## Screening crystals that contain aluminium for a particular band gap

Here, 10 crystals that contain aluminium are candidates for a band gap of 3.05 eV, with a tolerance of 0.07 eV. Their band gaps are calculated singly with rev-vdW-DF2, run in VASP 6.6.1, until one fits. For each candidate, the formation energy is already known from previous calculations:

```
candidate          formation energy (eV/atom)
Y2AlAuSe5 (P3m1)                      -1.1072
Sc3AlB2N6 (Cm)                        -1.1907
GaAlN2 (Pmma)                         -0.6057
AlB2Sb3 (Fmm2)                         0.8088
AlSnPS (P3m1)                         -0.4436
TaAlO4 (P-4m2)                        -2.9579
AlCo (R-3m)                           -0.2585
Al2B2SbN3 (P-6m2)                      1.9698
AlBN2 (R32)                           -1.0162
Al2CuAg (P2/m)                        -0.0536
```

Earlier results for crystals that contain aluminium show that those with a higher formation energy mostly have a smaller band gap, and this guides the choice among the candidates.

The first calculation, for GaAlN2, yields 1.51 eV. With the value below the target, Sc3AlB2N6 is chosen for its lower formation energy of -1.1907 eV/atom. Its result is 1.70 eV. The result falls short of the target, and the search turns to a lower formation energy. The choice is TaAlO4, at -2.9579 eV/atom, which yields 3.00 eV. This is the crystal the search was meant to find, and it took three runs to reach it.